Question: which of 10 crystals of two elements has a minimum direct gap of 8.3 eV, within 0.3 eV? The minimum direct gap is calculated with revPBE+D3(BJ) in PySCF, one candidate at a time. Before these calculations, the crystal structures had been relaxed with PBEsol.

Already known for all candidates is the mean atomic mass:

| candidate | mean atomic mass (u) |
|---|---|
| CdP4 (P2_1/c) | 47.26 |
| SiO2 (P3_221) | 20.03 |
| BP (zinc blende) | 20.89 |
| GaN (wurtzite) | 41.87 |
| TeSe5 (P1) | 87.08 |
| AlN (wurtzite) | 20.49 |
| CdTe (zinc blende) | 120.00 |
| AlAs (zinc blende) | 50.95 |
| BN (wurtzite) | 12.41 |
| ZnS (zinc blende) | 48.72 |

Earlier results for crystals of two elements show that a higher mean atomic mass mostly goes with a smaller minimum direct gap, which guides the choice.

First candidate: BP, with a minimum direct gap of 3.5 eV. Since the result falls short of the target, the next candidate is chosen with a lower mean atomic mass. This is BN, with a mean atomic mass of 12.41 u, and its calculation yields 8.3 eV. With 8.3 eV, BN meets the target of 8.3 eV after two runs.